Which of 12 crystals that contain tin has a formation energy of -0.36 eV/atom, within 0.06 eV/atom? We calculate the formation energy with PBEsol in VASP, one candidate at a time. The following table gives the known mean atomic mass for each candidate.

| candidate | mean atomic mass (u) |
|---|---|
| CsKSnCl6 (P4/nmm) | 55.94 |
| Ag2AuSn2 (Aea2) | 130.03 |
| NiCuAgSn (Pm) | 87.20 |
| La2PtSnO6 (R-3) | 68.76 |
| TaSnTe2S2 (Imm2) | 103.16 |
| InAg9AuSn (P4mm) | 116.78 |
| SnPb4Te3S2 (R-3m) | 139.44 |
| Ni4CuAgSnSb (I-4m2) | 80.83 |
| Zn2SnO4 (I-42d) | 44.78 |
| Sn6Te3Se2S (C2/m) | 107.09 |
| Zn2GeSnAs4 (I-4) | 77.72 |
| VMoSn2S8 (C2/m) | 53.40 |

Earlier results for crystals that contain tin show that those with a higher mean atomic mass mostly have a higher formation energy. We use this to guide the choice.

We start with InAg9AuSn. Its formation energy is -0.04 eV/atom. Too high. Next is TaSnTe2S2, whose mean atomic mass is lower, at 103.16 u. Its result is -0.45 eV/atom. A linear estimate gives a mean atomic mass of about 106.15 u for the target. The nearest remaining candidate is Sn6Te3Se2S (107.09 u), which gives -0.36 eV/atom. This lies within the tolerance of the target, so we have found our crystal.